### Progress on a search of crystals that contain titanium by maximum zone-centre phonon frequency without LO shift

Which of the 12 crystals that contain titanium reaches a maximum zone-centre phonon frequency without LO shift of 697 cm⁻¹, within 20 cm⁻¹? We answer this by calculating candidates one at a time with PET-OMat-S in UPET 0.3.1.

Earlier calculations already give the mean nearest-neighbour distance for every candidate. These values are collected here.

| candidate | structure | mean nearest-neighbour distance (Å) |
|---|---|---|
| Ti4VC5 | R-3m | 2.1408 |
| TiW4 | C2/m | 2.7332 |
| Ti2AlMoC2 | P6_3mc | 2.2207 |
| TiMoSe2 | P-3m1 | 2.5849 |
| Ti2AlCo | P4/mmm | 2.6400 |
| Ba2TiMnSb4 | I-4m2 | 3.0648 |
| TiRu | CsCl type | 2.6680 |
| Ti3NiPd4Si8 | Pm | 2.4329 |
| TiTa3P4 | Pm-3m | 2.5212 |
| TiAl5WMo | P4/mmm | 2.7225 |
| ZrTiMo2Si4 | Pmm2 | 2.5579 |
| TiW2CN2 | Amm2 | 2.1690 |

Among crystals that contain titanium, a larger mean nearest-neighbour distance has mostly gone together with a lower maximum zone-centre phonon frequency without LO shift in earlier results. That trend helps decide which candidate to try next.

A first run for TiW4 yields 269 cm⁻¹.

The target lies higher, so we went to a crystal with a smaller mean nearest-neighbour distance: Ti4VC5, at 2.1408 Å, which gives 693 cm⁻¹.

This crystal meets the target within the tolerance, so no further candidates were needed after two runs.